A search over crystals that contain aluminium for a given minimum direct gap

The task is to pick out, from 11 crystals that contain aluminium, a crystal whose minimum direct gap is 4.132 eV within 0.200 eV. Each candidate is calculated in turn with PBE0, using VASP. Before these calculations, the structures had been relaxed with LDA. The mean atomic mass of each candidate is already known and is listed below.

```
candidate          mean atomic mass (u)
AlCuO2 (R-3m)                     30.63
Al3AsP2 (P3m1)                    36.30
AlAs (Pa-3)                       50.95
AlN (wurtzite)                    20.49
YAlO3 (P3m1)                      32.78
Sc3AlN4 (Cmmm)                    27.23
Al2CS (R3m)                       24.51
InAlN2 (P3m1)                     42.45
Sc2AlIn3N6 (P31m)                 45.45
Al2InBP4 (Pm)                     37.94
AlIn3B2N6 (P31m)                  39.76
```

For crystals that contain aluminium, earlier results suggest that the mean atomic mass and the minimum direct gap mostly move in opposite directions: a higher mean atomic mass tends to mean a smaller minimum direct gap. I chose the candidates with this in mind.

1. I started with AlCuO2, which gave 4.751 eV.
2. The value is too high, so the next choice was YAlO3, whose mean atomic mass is higher at 32.78 u. It came out at 5.689 eV.
3. Against the rule of thumb, YAlO3 took the result further from the target. So the mean atomic mass is only part of the picture, and the search continues. Since the result is above the target, I moved to a higher mean atomic mass and took InAlN2 (42.45 u), which gave 2.549 eV.
4. Drawing a straight line through the last two results, the target should lie near a mean atomic mass of 37.57 u. The closest remaining candidate is Al2InBP4 (37.94 u), which gave 2.131 eV.
5. With Al2InBP4, the result went the wrong way, which shows that the mean atomic mass doesn't decide everything. I continued the search. Since the result is below the target, I moved to a lower mean atomic mass and took Al3AsP2 (36.30 u), which gave 4.038 eV.

Since that is close enough to 4.132 eV, this crystal is the one the search was meant to find, and the search ends after five runs.